The question in this section is which of 12 crystals of space group P3m1 that contain oxygen has a density of 5.669 g/cm³, to within 0.100 g/cm³. The density was calculated one candidate at a time with PET-MAD-S 1.6 in UPET 0.3.1.

The mean atomic mass was already available for all the candidates and is listed below.

| candidate | mean atomic mass (u) |
|---|---|
| Mg2ZnCdO4 | 36.3 |
| MgZnO2 | 30.4 |
| YBiO3 | 69.2 |
| NbVCO | 43.0 |
| WTeSO9 | 40.6 |
| YScO3 | 36.4 |
| Lu2YSc3O9 | 47.8 |
| LuYO3 | 62.4 |
| ZnBeO2 | 26.6 |
| Mg4SiGeO8 | 23.3 |
| Nb2Mo2CO3 | 54.7 |
| BaLiLaHf3O9 | 64.2 |

Earlier results for crystals of space group P3m1 that contain oxygen show that those with a higher mean atomic mass mostly have a higher density, and this was used to guide the choice of candidates.

1. First, BaLiLaHf3O9 was calculated, and the result is 7.581 g/cm³.
2. The value is above the target, so the next candidate has a lower mean atomic mass. This is NbVCO (43.0 u), which gives 7.076 g/cm³.
3. As this is too high, a crystal with a lower mean atomic mass was needed, and MgZnO2, at 30.4 u, gives 4.285 g/cm³.
4. The last two results give a linear estimate of about 36.6 u for the mean atomic mass. Among those left, YScO3 comes nearest at 36.4 u, and its result is 4.883 g/cm³.
5. The value is below the target, so the next candidate has a higher mean atomic mass. This is WTeSO9 (40.6 u), which gives 5.718 g/cm³.

This lies close enough to the target of 5.669 g/cm³, so the search ended with this crystal after five runs.